# Finding the biaxial strain in the (001) plane that gives LiGeBO4 (I-4) a chosen isotopically pure lattice thermal conductivity at 300 K

Runs with PET-OMat-S in UPET 0.3.1 are used to find the biaxial strain in the (001) plane that brings the isotopically pure lattice thermal conductivity at 300 K of LiGeBO4 (I-4) to 19.4 W/(m K), within 0.2 W/(m K). Calculations are available only at -0.8, 0, +0.8 and +1.6 %.

The first run, at 0 %, gives 18.0 W/(m K).

A second run is needed to find the direction, as the value is too low. At +1.6 % it gives 15.4 W/(m K).

A straight line through the last two runs reaches the target at about -0.86 %. The nearest available setting, -0.8 %, gives 19.5 W/(m K).

The result is within the tolerance, and no further run is needed.